**Screening of crystals of space group Pmm2 that contain platinum for a target minimum optical phonon frequency**

Among 9 crystals of space group Pmm2 that contain platinum, a crystal with a minimum optical phonon frequency of 42.4 cm⁻¹ ± 2.0 cm⁻¹ is sought. Candidates are calculated one by one with PET-OMAD-S in UPET.

For each candidate, the bulk modulus from earlier calculations is as follows.

| candidate | bulk modulus (GPa) |
|---|---|
| PdPtS2 | 116 |
| In2Cd3Pt3 | 120 |
| PtRuW2 | 304 |
| PtIrW2 | 327 |
| AgPtMo2 | 242 |
| Zn2Cd3Pt3 | 150 |
| AgPtW2 | 260 |
| Pt2Ir2WMo3 | 307 |
| Pt3Ru5 | 302 |

Among crystals of space group Pmm2 that contain platinum, a higher bulk modulus mostly goes with a higher minimum optical phonon frequency, according to earlier results. The choice of the next candidate follows this trend.

Run 1: Pt3Ru5, minimum optical phonon frequency 78.6 cm⁻¹. Above target, so the next choice is Zn2Cd3Pt3, with a lower bulk modulus of 150 GPa. It yields 58.2 cm⁻¹. This is too high, so a crystal with a lower bulk modulus is next: PdPtS2, with a bulk modulus of 116 GPa. It gives 35.6 cm⁻¹. By a linear estimate, the target corresponds to a bulk modulus of roughly 126 GPa. Of those left, In2Cd3Pt3, at 120 GPa, is the closest and yields 43.7 cm⁻¹. This crystal satisfies the tolerance for the target value 42.4 cm⁻¹, which ends the search after four runs.